# Share of As replaced by Sb as a control on the density of Al3GaAs3P (Pm)

The task is to find the share of As replaced by Sb at which the density of Al3GaAs3P (Pm) reaches 3.957 g/cm³, within 0.020 g/cm³, using r2SCAN calculations in VASP 6.6.1. The available settings were limited to 0, 33.3, 66.7 and 100 %.

A first run is made at 100 % and gives 4.224 g/cm³. A value above the target came from the very first run, which used an extreme setting. Only the settings on the opposite side are left, and 66.7 % is tried next, giving 4.114 g/cm³. Drawing a straight line through the last two results puts the target at about 19 %. Of the available settings, 33.3 % is nearest, and it gives 3.964 g/cm³. With this value inside the tolerance, the search stops after three runs.